Searching crystals with the bcc structure for a target bulk modulus

The goal is a bulk modulus of 280 GPa, within 9 GPa, among 9 crystals with the bcc structure. Each candidate is calculated in turn, using r2SCAN in VASP 6.6.1.

Earlier calculations give the mean nearest-neighbour distance of each candidate, listed below.

| candidate | mean nearest-neighbour distance (Å) |
|---|---|
| Tl | 3.3902 |
| Ti | 2.8164 |
| Co | 2.4237 |
| Mo | 2.7310 |
| Mn | 2.4105 |
| Sb | 3.2675 |
| Cr | 2.4420 |
| Ta | 2.8671 |
| As | 2.8959 |

Among crystals with the bcc structure, a larger mean nearest-neighbour distance has mostly gone with a lower bulk modulus in earlier results, and the search uses this as a guide.

Starting from Tl, the calculated bulk modulus is 32 GPa. Too low. Moving to a smaller mean nearest-neighbour distance, we try Cr (2.4420 Å) and get 285 GPa. Here the search ends, since this is the crystal that was looked for.